This search looks for the biaxial strain in the (010) plane at which the minimum direct gap of In2Ge2O7 (C2/m) equals 3.28 eV within 0.01 eV. Each run is an HSE06@PBE calculation in GPAW 26.7.0. I took the structures from an earlier relaxation with PBE. In this workflow I am limited to the settings 0, +1.2, +2.4 and +3.6 %.

At +1.2 %, the first calculation yields 3.37 eV. Too high so far. I need a second point to see the direction, and the run at +2.4 % gives 3.28 eV. The value is within the tolerance, which completes the search in two runs.